## Looking through crystals that contain germanium for a given formation energy

Which of 10 crystals that contain germanium has a formation energy of -0.265 eV/atom, within 0.040 eV/atom? To find out, the formation energy is calculated with rVV10 in the unnamed plane-wave code for one candidate at a time. For every candidate we already know the mean atomic mass, as given in the following table.

| candidate | structure | mean atomic mass (u) |
|---|---|---|
| GeSb2S4 | I-4m2 | 63.5 |
| ZnGeO2 | P4mm | 42.5 |
| GeBi2Te4 | R3m | 143.0 |
| InGeSbTe4 | R3m | 117.1 |
| ScGeSnSbS5 | P3m1 | 57.6 |
| GeSn5C4 | P3m1 | 71.4 |
| Ga3GeSbS7 | P3m1 | 52.3 |
| CdGePb2O4 | I4mm | 82.9 |
| Ca2GeSnF8 | P4mm | 35.3 |
| GeSnSb4S8 | C2/m | 66.8 |

We know from earlier results that, within crystals that contain germanium, a higher mean atomic mass usually comes with a higher formation energy, and we let this guide the choice.

We begin with ZnGeO2, whose formation energy comes out at -1.139 eV/atom.

Since the value is too low, we choose GeSn5C4, which has a higher mean atomic mass of 71.4 u. The calculation yields 0.759 eV/atom.

A linear estimate based on the last two points places the target at a mean atomic mass of roughly 55.8 u. We therefore calculate ScGeSnSbS5, whose mean atomic mass of 57.6 u is closest, and obtain -0.861 eV/atom.

The linear estimate from the last two results is a mean atomic mass of about 62.7 u. Among the remaining crystals, GeSb2S4, with 63.5 u, is nearest, and its value is -0.290 eV/atom.

With this value inside the tolerance, the search is complete after four runs, and this crystal is the one sought.